The target is a minimum direct gap of 2.887 eV for Ta2O5 (Cmmm), to within 0.008 eV. The setting varied is shear strain between [010] and [100], and each run uses PBE in CP2K. The crystal structures had been relaxed with LDA before these calculations. Calculations are available only at the following settings: 0, +1.5, +3 and +4.5 %.

At 0 %, the starting point, the result is 2.866 eV.
Too low a value at the very first setting, which lies at one end of the range, leaves settings on one side only. Of these, +3 % is tried next and gives 2.947 eV.
Since the results at 0 % and +3 % lie on either side of the target, +1.5 % is tried next, giving 2.890 eV.
The search is complete after three runs, since the result lies within the tolerance.
Interpolation between the runs places an exact 2.887 eV at roughly +1.31 %.